Among 14 crystals that contain copper I want to find one with a mean nearest-neighbour distance of 2.9424 Å, within 0.0400 Å. The mean nearest-neighbour distance is computed with PBE+D3(BJ) in VASP for one candidate after another.

I already know the mean atomic mass of all candidates. Here it is:

```
candidate           mean atomic mass (u)
CdCuO2 (P4/mmm)                     52.0
GaCuTeSe (P-3m1)                    85.0
CuBiCl4 (C2/m)                      69.1
Sr2CuI2O2 (I4/mmm)                  74.9
Cu2Sb2Se5 (P-3m1)                   85.1
CuB2I8 (P-3m1)                     100.0
MgCuPI (R3m)                        61.4
In2CuBi2 (I4mm)                    142.2
LiCu2 (P6/mmm)                      44.7
InCuI4 (P-3m1)                     114.3
Al2CuSiO6 (P-3m1)                   24.2
CuScO2 (P4/mmm)                     35.1
CuHgBr2 (P-4m2)                    106.0
CuSe (P6_3/mmc)                     71.3
```

Among crystals that contain copper, a higher mean atomic mass has mostly gone with a larger mean nearest-neighbour distance in earlier results, so I let that steer the search.

To begin, I calculate GaCuTeSe and obtain a mean nearest-neighbour distance of 2.4396 Å. That is too low, so I turn to a crystal with a higher mean atomic mass: In2CuBi2, at 142.2 u. It gives 3.0479 Å. The result is too high. The next candidate should have a lower mean atomic mass, so I take InCuI4, with 114.3 u, and obtain 2.9333 Å. That is within the tolerance, so this is the crystal I was looking for.